**LiCd2Ge (F-43m): choosing the pressure to reach a target lattice parameter a**

Using PET-MAD-S 1.6 in UPET 0.3.1, we look for the pressure at which the lattice parameter a of LiCd2Ge (F-43m) equals 6.611 Å to within 0.009 Å. Only the settings 0, 1.5, 3 and 4.5 GPa can be computed, and the search is restricted to these values.

A first run at 0 GPa yields 6.782 Å.

The result so far is too high, and pressure usually shortens the lattice parameters. On that basis the search continues with 1.5 GPa, which returns 6.717 Å.

Following a straight line through the last two runs leads to roughly 3.9 GPa. The closest available setting, 4.5 GPa, yields 6.607 Å.

The result lies within the tolerance, which completes the search after three runs.

The table below lists all of the runs described above, in the order in which they were made.

```
pressure (GPa)  a (Å)
0               6.782
1.5             6.717
4.5             6.607
```